## Screening crystals that contain oxygen for a chosen value of the minimum direct gap

Using PBE in CP2K, we calculate the minimum direct gap of 11 crystals that contain oxygen one at a time until one comes to 0.887 eV, within 0.100 eV.

The following table collects the formation energy of the candidates, as found in earlier calculations.

```
candidate          formation energy (eV/atom)
Y2Tl2S3O (Pm)                         -1.7580
La2O3 (C2/m)                          -3.3243
AsPO5 (Cc)                            -1.3094
SiGeO4 (Ima2)                         -2.0338
Zr2SiGeO8 (Pmmm)                      -2.5010
Sr2TaAlO6 (Fm-3m)                     -3.1204
Sr4Sb2O (I4/mmm)                      -1.5639
ZnGeO3 (R3c)                          -1.4332
LaAlO3 (R-3c)                         -3.2439
CaZnRh4O8 (F-43m)                     -1.1237
YAl2BiO6 (I-42m)                      -2.5755
```

The choice is guided by what earlier results show for crystals that contain oxygen, namely that a higher formation energy mostly comes with a smaller minimum direct gap.

1. Our first choice is ZnGeO3. Its minimum direct gap is 1.120 eV.
2. To bring the value down, we pick AsPO5, whose formation energy of -1.3094 eV/atom is higher. This yields 2.565 eV.
3. The result for AsPO5 runs against the guide and away from the target, which shows that the formation energy alone does not settle the matter. The search continues. To bring the value down, we pick CaZnRh4O8, whose formation energy of -1.1237 eV/atom is higher. This yields 0.864 eV.

This result is within the tolerance of the target value, so the search stops, having needed three runs.